Calculations with r2SCAN in VASP, done one candidate at a time, were used to find which of 14 crystals that contain gallium has a band gap of 2.194 eV, within 0.090 eV. The structures had been relaxed with PBEsol beforehand.

For guidance, the known mean atomic mass of every candidate is listed below.

```
candidate,mean atomic mass (u)
Ga3InBiAs3 (Amm2),95
MgAlGa3CdS8 (R3m),45
Nb3Ga2 (P4/mbm),84
Ga3AsN2 (P3m1),52
NaGaTeSe (P4mm),75
Al3GaInP5 (Imm2),42
Al2GaIn2N5 (R3m),42
GaBSO2 (Ima2),29
Al4GaP5 (Cm),33
Al2Ga2Sb3P (Amm2),74
YGaO3 (R3c),41
GaAgSn (I4mm),99
Mn2Ga5 (P4/mbm),65
Ga2O3 (Cmcm),37
```

For crystals that contain gallium, previous results show a trend: higher mean atomic mass, mostly smaller band gap. The choice of candidates follows it.

The first run, for Nb3Ga2, gives 0.000 eV.

Below target, so the next candidate has a lower mean atomic mass: Al3GaInP5 at 42 u. It gives 1.710 eV.

A straight line through the last two results puts the target at a mean atomic mass of about 30 u. The closest remaining candidate is GaBSO2 (29 u), which gives 2.106 eV.

This crystal meets the target within the tolerance. Total: three runs.